This section searches 11 crystals that contain zinc for one with a band gap of 3.11 eV, to within 0.10 eV. Candidates are calculated one at a time with v2-sregTM in VASP 6.6.1. All structures entering these calculations had previously been relaxed with r2SCAN.

The known values of the mean atomic mass for the candidates are collected in the following table.

```
candidate           mean atomic mass (u)
ZnIn2SnO6 (R3)                        51
ZnTe (zinc blende)                    96
ZnSn3Te4 (P4/mmm)                    116
Mg6ZnO7 (I4/mmm)                      23
V2Zn5Al (C222)                        57
Mg3ZnSi2O8 (R-3m)                     23
V2Zn5Pt (C222)                        78
Zn2TeSe (P3m1)                        84
ZrZnCu2Se4 (I-42m)                    75
HfZn3Ga3 (R-3m)                       83
Mg3ZnSn2O8 (R-3m)                     36
```

For crystals that contain zinc, it is known from earlier results that the mean atomic mass and the band gap mostly move in opposite directions: those with a higher mean atomic mass tend to have a smaller band gap. This served as a guide in choosing.

For ZnSn3Te4, the first candidate, the band gap is 0.00 eV. With the result too low, ZnIn2SnO6 is chosen next for its lower mean atomic mass of 51 u. It gives 1.50 eV. This is too low, so a crystal with a lower mean atomic mass is tried next: Mg6ZnO7, whose mean atomic mass is 23 u. It gives 3.11 eV. The result agrees with the target of 3.11 eV within the tolerance, and the search among the crystals ends here.